Among 9 crystals of space group Cmmm, the goal is a maximum zone-centre phonon frequency without LO shift of 178 cm⁻¹, within 20 cm⁻¹. Candidates are calculated individually with MACE-MPA-0 using MACE. Earlier calculations give the mean nearest-neighbour distance for every candidate, listed below.

| candidate | mean nearest-neighbour distance (Å) |
|---|---|
| Re2SO9 | 1.7934 |
| BaSrO4 | 1.8807 |
| Fe14CoNi | 2.4777 |
| NbFeO4 | 2.0104 |
| In3Ni2Au | 2.6900 |
| YWO4 | 2.0384 |
| GeSnS4 | 2.4535 |
| VGaO4 | 1.9095 |
| TaW | 2.7907 |

Among crystals of space group Cmmm, the earlier results show a trend: a larger mean nearest-neighbour distance mostly comes with a lower maximum zone-centre phonon frequency without LO shift. This tells us where to look. First up is Re2SO9, and its maximum zone-centre phonon frequency without LO shift is 693 cm⁻¹. The value is above the target. A crystal with a larger mean nearest-neighbour distance is needed, so I took GeSnS4 (mean nearest-neighbour distance of 2.4535 Å), and it gives 318 cm⁻¹. The linear estimate from the last two results is a mean nearest-neighbour distance of roughly 2.6999 Å. In3Ni2Au, with 2.6900 Å, is the closest of those left, and its result is 197 cm⁻¹. That is within tolerance, so this crystal is the answer to the search.